For Al8Co (I4/mmm), the share of Al replaced by Pd is varied until the density is within 0.40 g/cm³ of 9.84 g/cm³. All runs use HSE12 in the unnamed code. Runs exist for 0, 37.5, 50, 75 and 100 % only. Other settings are not covered.

A first calculation at 37.5 % gives 6.78 g/cm³. Below target, direction unknown. Next run at 50 %: 7.88 g/cm³.

A linear estimate based on the last two runs gives 72 %. The closest available setting is 75 %. It yields 9.57 g/cm³. This value meets the target within the tolerance, and the search is finished after three runs.